This search aimed to find the share of Rh replaced by Au that brings the transverse speed of sound of MgRh (CsCl type) to 2.21 km/s, within 0.10 km/s. All runs used PET-OMAD-S in UPET. Only the settings 0, 25, 50 and 100 % were available for the runs.

Starting at 0 %, we obtained 2.95 km/s. After the first run at the end of the range gave too high a value, the only settings left were on one side of it. We ran 25 % next. The result was 2.52 km/s. A linear estimate from the last two runs gave about 43 %. At 50 %, the nearest available setting, the result was 1.95 km/s. The search ended without a match. The target of 2.21 km/s lay between the results for 25 % and 50 %, which are adjacent settings, yet both missed the tolerance. 50 % came closest at 1.95 km/s. Linear interpolation put the target at about 39 %.